**Screening films with (100) faces for a target work function**

This study searches among 14 films with (100) faces for one with a work function of 2.9 eV, to within 0.1 eV, calculating candidates one by one with PBEsol in Quantum ESPRESSO 7.5. The mean nearest-neighbour distance of each candidate is already known from earlier calculations and is listed in the table below.

| candidate | crystal structure | film | mean nearest-neighbour distance (Å) |
|---|---|---|---|
| Sr4Sb2O(100) | I4/mmm | 12.3 Å | 2.81 |
| MnCoB2(100) | Pmn2_1 | 6.0 Å | 1.92 |
| ZrHfTi4N6(100) | C2/m | 9.2 Å | 2.08 |
| Ba2Sr2P2O(100) | I4/mmm | 12.1 Å | 2.75 |
| Ti2O3(100) | Pnma | 7.8 Å | 1.98 |
| TiO(100) | C2/m | 12.3 Å | 2.02 |
| Cr2SeO3(100) | – | 9 Å, Se at the surface | 1.92 |
| Co2NiSi6(100) | Immm | 3.8 Å | 2.28 |
| Sc2AlIn2N5(100) | C2/m | 13.7 Å | 2.13 |
| WMoC(100) | Pca2_1 | 6.0 Å | 2.06 |
| PdF2(100) | P4_2/mnm | 9.6 Å | 2.08 |
| TiNi4W(100) | C2/m | 11.6 Å | 2.50 |
| HfSi(100) | Pnma | 10.2 Å | 2.54 |
| InHg2(100) | I4/mmm | 9.2 Å | 3.13 |

Earlier results for films with (100) faces show that those with a larger mean nearest-neighbour distance mostly have a smaller work function. This trend guides the choice of the next candidate. Starting with MnCoB2(100), we obtain 5.0 eV. The result lies above the target, so the next choice is HfSi(100), with a larger mean nearest-neighbour distance of 2.54 Å. This gives 2.9 eV. This is the crystal the search was looking for, so no further candidates need to be checked.